Which share of B replaced by Al gives BN (P-6m2) a volume per atom of 10.307 Å³, within 0.100 Å³? Runs with r2SCAN+rVV10 in VASP 6.6.1 settle this. Restrict the search to 0, 33.3, 50, 83.3 and 100 %, since these are the only settings at which runs can be carried out.

The first run, at 50 %, gives 10.594 Å³. The result is too high. To find the direction a second run is needed: at 33.3 % it gives 9.905 Å³. No setting meets the tolerance. The neighbouring settings 33.3 % and 50 % give results either side of the target of 10.307 Å³, but neither lies close enough. The nearer is 50 %, with 10.594 Å³, and a straight line between the two results reaches 10.307 Å³ at about 43 %.